**Biaxial strain in the (001) plane as a route to a target density of states near the Fermi level in PtRu3 (Imm2)**

To find the biaxial strain in the (001) plane that brings the density of states near the Fermi level of PtRu3 (Imm2) to 1.190 states/eV per atom within 0.004 states/eV per atom, runs with RPBE in GPAW 26.7.0 are made at several settings. The structures used here had been relaxed beforehand with r2SCAN. Runs could be performed at 0, +0.75, +1.5 and +2.25 % and at no other settings.

A first calculation at +1.5 % gives 1.163 states/eV per atom. With the result too low and no direction yet known, a second run is made at +0.75 %, giving 1.134 states/eV per atom.

The last two runs, joined by a straight line, point to about +2.20 %. The closest available setting, +2.25 %, gives 1.193 states/eV per atom. That result is within the tolerance, and no further runs were needed.